### Ga5As3N2 (Imm2): the pressure required for a prescribed density

For Ga5As3N2 (Imm2), we searched for the pressure yielding a density of 5.81 g/cm³ within 0.04 g/cm³, with each run calculated at the PET-MAD-S 1.6 level in UPET. Runs can be carried out only at 0, 3, 6 and 12 GPa, with no intermediate settings.

We began at 3 GPa, which yields 5.88 g/cm³.

With the current value too high, the choice of the next setting follows from the fact that pressure raises the density. Accordingly, 0 GPa is calculated next and yields 5.70 g/cm³.

The target of 5.81 g/cm³ lies between the results for the neighbouring settings 0 GPa and 3 GPa, but neither result is within the tolerance. The closer of the two is 3 GPa, with 5.88 g/cm³, and a straight line between the two results reaches the target at about 1.8 GPa.